# Finding the strain along [110] under uniaxial stress that gives GaAs (zinc blende) the wanted minimum optical phonon frequency

Which strain along [110] under uniaxial stress gives GaAs (zinc blende) a minimum optical phonon frequency of 213.4 cm⁻¹, within 0.2 cm⁻¹? Calculations with GFN1-xTB in tblite 0.8.0 settle this. We pick the answer from -2.4, -1.2, +1.2 and +2.4 %, because those are the only settings we can run.

We start at -1.2 % and get 212.9 cm⁻¹. The result falls short, and a single run does not tell us which way to move. A run at -2.4 % gives 213.3 cm⁻¹. That is close enough to the target of 213.4 cm⁻¹, and the search ends.